Solution: choosing the pressure that gives La2MnAlO6 (P4/mmm) its wanted mean nearest-neighbour distance

For La2MnAlO6 (P4/mmm), find the pressure at which the mean nearest-neighbour distance comes to 2.0704 Å within 0.0010 Å. Each run is a calculation with PET-OMat-S in UPET. Only the following settings are available: 0, 2.5, 5 and 10 GPa.

A first calculation at 5 GPa yields 2.0567 Å. Next step: 0 GPa, chosen because the value is too low and pressure usually brings the atoms closer together. This run gives 2.0704 Å. Here the result meets the target of 2.0704 Å within the tolerance, and the search is finished.